The exercise asked which of 13 sheets that contain phosphorus had an ionisation energy of 6.32 eV, within 0.03 eV. The ionisation energy was calculated with rev-vdW-DF2 in Quantum ESPRESSO 7.5, one candidate at a time. Before the search, we gathered the band gap of each candidate from earlier calculations:

```
candidate	form	band gap (eV)
Ti2Tl2AsPSe10	single layer	0.946
CdPTe3	2 layers	0.578
GePbPBr	single layer	0.768
PbPTe3	single layer	1.028
SnPHO3	single layer	4.054
CdPSe3	single layer	1.287
GeP	single layer	1.600
FePTe3	single layer	0.000
Ge2PBr	single layer	1.212
CdSnP2S6	single layer	1.932
GeSnPCl	2 layers	1.007
GeSnPI	single layer	1.094
SnPS3	single layer	1.700
```

Among sheets that contain phosphorus, earlier results showed that the ionisation energy was mostly higher where the band gap was larger. The search followed this trend.

The first candidate was GeSnPI, whose ionisation energy came out as 5.41 eV. The last value fell short of the target, so SnPHO3, with its larger band gap of 4.054 eV, was calculated next, giving 6.33 eV. With the value inside the tolerance around the target of 6.32 eV, this crystal was the answer, found after two runs.